The aim was to find the pressure that brings the Drude plasma energy of V (bcc) to 9.069 eV, within 0.040 eV. I calculated it with r2SCAN+rVV10 in VASP. The answer has to come from runs at 0, 5, 10 and 20 GPa, as I cannot run at any other setting.

I started at 0 GPa, which gives 8.238 eV. My first run used a setting at one end of the range, and its value came out too low. That leaves only the settings on one side, so I ran 10 GPa next. It gives 8.680 eV. The linear estimate from the last two runs is about 18.8 GPa. I used 20 GPa, the nearest setting available, and it gives 9.080 eV. This is within the tolerance, so I ended the search here.

The runs described above are listed below in chronological order.

```
pressure (GPa)  Drude plasma energy (eV)
0                                  8.238
10                                 8.680
20                                 9.080
```